## Tuning the net spin moment per atom of MnGaGe (P4/nmm) through the thickness of a film with (100) faces

The question was what thickness of a film with (100) faces brings the net spin moment per atom of MnGaGe (P4/nmm) to 1.07 μB, give or take 0.02 μB. I searched for the answer with r2SCAN in VASP. The crystal structures I started from were relaxed with PBE. Any run I do has to be at one of 3.9, 5.9, 7.9 and 9.9 Å, as no other settings are possible.

At 3.9 Å, the first result was 1.31 μB. The value from my first run was too high, and that run had used the last setting available in that direction. That left one side only, so I tried 5.9 Å and got 1.12 μB.

The direction was right but the step too small, so the next run was at 9.9 Å, which gave 0.99 μB. Since the runs at 5.9 Å and 9.9 Å bracket the target, I went to 7.9 Å in between and got 1.07 μB. This meets the target of 1.07 μB within the tolerance, and I ended the search after four runs.